### Search over biaxial strain in the (001) plane for a target maximum zone-centre phonon frequency without LO shift of Si (diamond)

At which biaxial strain in the (001) plane does the maximum zone-centre phonon frequency without LO shift of Si (diamond) come to 517.50 cm⁻¹, within 1.00 cm⁻¹? Runs with PBEsol in Quantum ESPRESSO were made to find out. No runs were possible between or beyond the listed settings, which were -2, -1, 0, +1 and +2 %.

The search began at -2 %, which gave 525.01 cm⁻¹.
With the first run already at the end of the available settings and its result too high, only one side was left to search. The run at 0 % followed and gave 509.31 cm⁻¹.
A linear estimate from the last two runs put the target at about -1.0 %. The run was made at -1 %, the nearest available, and gave 517.12 cm⁻¹.
The result fell within the tolerance, and no further runs were needed.